I search for the share of La replaced by Y that brings the density of La2TaNbO8 (C2) to 6.28 g/cm³ ± 0.02 g/cm³, calculating with MACE-MPA-0 in MACE. I can run calculations only at the following settings: 0, 25, 50, 75 and 100 %.

My first run is at 50 %. It gives 6.48 g/cm³.

This is too high. A single run does not tell me the direction, so I add a run at 100 % and get 6.29 g/cm³. This result lies within the tolerance of the target, and I stop after two runs.